Finding the share of Br replaced by I that gives AgBr (rock salt) a chosen maximum zone-centre vibration frequency

At which share of Br replaced by I does the maximum zone-centre vibration frequency of AgBr (rock salt) reach 113.0 cm⁻¹, within 1.0 cm⁻¹? PBEsol calculations in ABINIT answer this. Runs are possible at 0, 25, 50, 75 and 100 %, and at no other setting.

We start at 50 % and obtain 128.4 cm⁻¹. The result lies above the target. To find the direction, we run at 75 %, which yields 117.6 cm⁻¹. The last step went the right way but not far enough, so we go on to 100 %. It gives 110.3 cm⁻¹. We find no setting that satisfies the tolerance. The target 113.0 cm⁻¹ falls between the results of the adjacent settings 75 % and 100 %. The nearer one is 100 %, at 110.3 cm⁻¹, and a straight line through both results crosses the target at about 91 %.